Problem: determine the biaxial strain in the (001) plane that gives Sn4PbSe5 (I4/mmm) a density of 6.86 g/cm³ ± 0.02 g/cm³. Method: PBEsol, as run in VASP 6.6.1. For this question, the available settings are -1.2, 0, +1.2 and +2.4 % only.

We begin at 0 %, which yields 6.70 g/cm³.
The current value is too low, and stretching a crystal usually lowers its density. Accordingly, −1.2 % is chosen next. It gives 6.85 g/cm³.
This agrees with the target of 6.86 g/cm³ to within the tolerance, which ends the search after two runs.